Reaching a wanted strain normal to the plane in YAl2InN4 (P3m1) by adjusting the biaxial strain in the (0001) plane

The question for YAl2InN4 (P3m1) is this: at which biaxial strain in the (0001) plane does its strain normal to the plane come to −3.0 %, within 0.3 %? Calculations with PBEsol in VASP will tell us. We should keep in mind that runs are possible only at -3, -1.5, +1.5 and +3 %.

At −1.5 %, the first calculation gives a value of 1.2 %. To correct a value that is too high, we use the fact that a crystal that is stretched in a plane usually gets thinner across it. It points to +1.5 % as the next setting, for which we find −1.3 %. By a linear estimate from the last two runs, the target should lie at about +3.5 %. The run at +3 %, the nearest setting available, gives −2.9 %. Since this is within the tolerance of the target, the search ends at this point.

For reference, the runs discussed above are gathered in the following table in the order in which they were made.

| strain (%) | normal strain (%) |
|---|---|
| −1.5 | 1.2 |
| 1.5 | −1.3 |
| 3 | −2.9 |